Locating a desired minimum direct gap among crystals that contain gallium

To find a crystal with a minimum direct gap of 4.1 eV (tolerance 0.1 eV) among 12 crystals that contain gallium, we calculated candidates individually with AM05 in Quantum ESPRESSO 7.5. Each structure had been relaxed with PBEsol before the present calculations.

The mean atomic mass of each candidate is already known and listed below.

```
candidate,structure,mean atomic mass (u)
GaCuO2,P6_3/mmc,41.32
LuAlGa2O6,R3,43.74
ScAlGa2O6,R3,30.74
YAl2GaO6,R32,30.86
AlGa2InO6,R3,37.72
Al2GaP3,Cc,36.10
AlGa4P5,R3m,46.07
GaIn2B3N6,Cm,34.65
GaInP2,R3m,61.62
AlGa5As6,Cm,68.76
YAlGaN3,Cm,37.94
AlGa5P6,Cm,46.79
```

Guided by earlier results for crystals that contain gallium, candidates were chosen on the basis that a higher mean atomic mass mostly goes with a smaller minimum direct gap among them.

1. Starting with AlGa5P6, we obtain a minimum direct gap of 1.4 eV.
2. Next, ScAlGa2O6 was chosen for its lower mean atomic mass of 30.74 u, since the previous value was too low. It yields 4.1 eV.

With this result within the tolerance, the crystal meets the target of 4.1 eV, and no further candidates were examined.